We want the pressure at which the band gap of GaAgTe2 (I-42d) comes to 0.472 eV, give or take 0.007 eV. Calculations with WC in SIESTA should tell us. We did not relax the structures in this step. That had already been done with HSE06. The settings available for runs are 0, 0.5, 1 and 2 GPa, and only those.

First up is 0 GPa, giving 0.322 eV. Too low at the very first setting, which was already at the edge of the range. So the search can only continue on one side, and 0.5 GPa is the next stop. It returns 0.360 eV. A straight line through the last two runs reaches the target at about 1.97 GPa. The nearest available setting is 2 GPa, which gives 0.470 eV. That is inside the tolerance, so the search stops here after three runs.

The table below lists every run from this memo in the order it was carried out.

| pressure (GPa) | band gap (eV) |
|---|---|
| 0 | 0.322 |
| 0.5 | 0.360 |
| 2 | 0.470 |